At which pressure does the lattice parameter c of LiPbN (P4_2/mmc) reach 6.8344 Å, within 0.0060 Å? PBE calculations in VASP answer this. The answer is limited to the computed settings, which are 0, 1.5, 3, 4.5 and 6 GPa.

A first calculation at 0 GPa yields 6.9587 Å. So far the value is too high. It is known that pressure usually shortens the lattice parameters. Accordingly 1.5 GPa is tried next and yields 6.9213 Å. By linear estimate from the last two runs, the target lies near 5.0 GPa. The run at 4.5 GPa, the closest setting available, gives 6.8584 Å. A linear estimate through the last two points gives about 5.6 GPa, so the next run is at 6 GPa. It yields 6.8304 Å. The result meets the target of 6.8344 Å within the tolerance. The search is complete.

Below is a list of all runs, in the order in which they were made.

```
pressure (GPa)	c (Å)
0	6.9587
1.5	6.9213
4.5	6.8584
6	6.8304
```